We want the uniaxial stress of ZrMoN2 (P-6m2) at -2.32 GPa, within 0.30 GPa, and need the strain along [1-100] under uniaxial stress that gets us there. Method: PBE, program: VASP. The available settings are limited to -1, -0.5, +0.5 and +1 %, and the answer must be sought among these.

Starting point +1 %, result 3.15 GPa. -0.5 % is the next setting to try, since the current value is too high and more stretching needs more tensile stress. It comes out at -1.64 GPa.

The last step helped but didn't reach the target. Next, -1 %, with -3.37 GPa. Between -1 % and -0.5 %, which sit next to each other among the available settings, the result passes through -2.32 GPa, but neither run lands within the tolerance. We keep -0.5 % as the closest, at -1.64 GPa. Drawing a straight line between the two gives about -0.70 % for the target.